We want to find, among 12 crystals that contain palladium, one whose product of resistivity and mean free path is 11.240 ×10⁻¹⁶ Ω m² to within 0.200 ×10⁻¹⁶ Ω m². Each candidate is calculated in turn with PBE in VASP. For each candidate the volume per atom is already known from earlier calculations. These values are collected below.

| candidate | structure | volume per atom (Å³) |
|---|---|---|
| CoPdGe | P3m1 | 14.1 |
| LiPd2Ge | Heusler | 14.1 |
| PdIrGe | P4/nmm | 16.1 |
| Ni2PdPt | I4/mmm | 13.3 |
| ZrPdRuSi2 | I-4m2 | 15.7 |
| CaPd2Ge2 | I4/mmm | 19.3 |
| CuPdSn | I4/mmm | 17.2 |
| PdIr | P4/mmm | 14.8 |
| FeCo2Pd | P4mm | 12.4 |
| Au3Pd | Cu3Au type | 17.2 |
| FePd | R-3m | 13.9 |
| CoNi2Pd | I4/mmm | 12.1 |

Since earlier results for crystals that contain palladium show that a larger volume per atom mostly goes with a larger product of resistivity and mean free path, this trend serves as a guide in the search. The first candidate is PdIr, and its product of resistivity and mean free path comes out as 5.017 ×10⁻¹⁶ Ω m². The result is too low. Following the rule of thumb, we pick CaPd2Ge2, which has a larger volume per atom of 19.3 Å³, and obtain 11.242 ×10⁻¹⁶ Ω m². That settles the search: this crystal is the one that was looked for.